## Finding the biaxial strain in the (001) plane that gives WSnO5 (Pmn2_1) the right minimum direct gap

Calculations with PBE in VASP are used to track down the biaxial strain in the (001) plane at which the minimum direct gap of WSnO5 (Pmn2_1) comes to 1.253 eV, allowing a margin of 0.006 eV. Runs are available at -3, -2, -1 and 0 % and at no other settings.

To begin with, a run at 0 % gives 1.270 eV. The search began at the edge of the range, where the result turned out too high. That narrowed the options to settings on one side only, and the following run, with -2 %, gives 1.181 eV. Since the results at -2 % and 0 % bracket the target, the search moves to -1 %, in between them, and obtains 1.241 eV. The search closes without a match. The target of 1.253 eV lies between the results for -1 % and 0 %, two adjacent settings, but both miss by more than the tolerance allows. Of the pair, -1 % comes nearest with 1.241 eV. Interpolating linearly between them puts the target at about -0.6 %.